Our aim is a crystal with an ionisation energy of 5.144 eV, within 0.090 eV, among 11 films with (100) faces that contain nitrogen. We calculate candidates one after the other with PBEsol in Quantum ESPRESSO 7.5. Earlier calculations provide the band gap of each candidate, listed below.

```
candidate      crystal structure    film  band gap (eV)
AlGa4N5(100)                 I-4   3.5 Å           1.03
LiSiNO(100)               Pca2_1  10.4 Å           3.61
In2PN(100)                Pmn2_1   3.8 Å           1.53
MgGeN2(100)               Pna2_1  13.7 Å           1.44
Ga3As2N(100)                Imm2   5.6 Å           0.61
HfNbNO3(100)                P2_1   9.9 Å           2.53
TaNO(100)                   C2/m  12.4 Å           2.22
AlGaInN3(100)               P2_1  14.7 Å           1.47
Sc5InN6(100)                C2/m   9.6 Å           0.57
GaNO4(100)                   I-4   9.1 Å           3.08
GaB2N3(100)                 Imm2   4.1 Å           0.97
```

The choice follows a trend from earlier results for films with (100) faces that contain nitrogen: where the band gap is larger, the ionisation energy is mostly higher.

Our first calculation, for AlGa4N5(100), yields an ionisation energy of 5.335 eV. To bring the value down, we take Ga3As2N(100), a crystal with a smaller band gap of 0.61 eV. The result is 5.181 eV. With this result the crystal matches 5.144 eV, and the search stops after two runs.